### Finding the biaxial strain in the (001) plane at which Ti2SiGeO8 (Immm) reaches a target density

The aim is to find the biaxial strain in the (001) plane at which Ti2SiGeO8 (Immm) has a density of 4.563 g/cm³, to within 0.007 g/cm³. I use rigid-ion Morse in LAMMPS 22 Jul 2025. I can run calculations only at the following settings: 0, +0.5, +1 and +1.5 %.

My first run is at +0.5 %. It gives 4.616 g/cm³. Result so far: too high. It is known that stretching a crystal usually lowers its density, which points to +1 %. That run gives 4.582 g/cm³. Drawing a straight line through the last two results puts the target near +1.28 %. At +1.5 %, the nearest setting, I obtain 4.549 g/cm³. I found no setting that works. The target of 4.563 g/cm³ lies between the results for +1 % and +1.5 %, which are neighbours in the list, yet both miss the tolerance. Closest: +1.5 %, with 4.549 g/cm³. Linear interpolation puts the target near +1.29 %.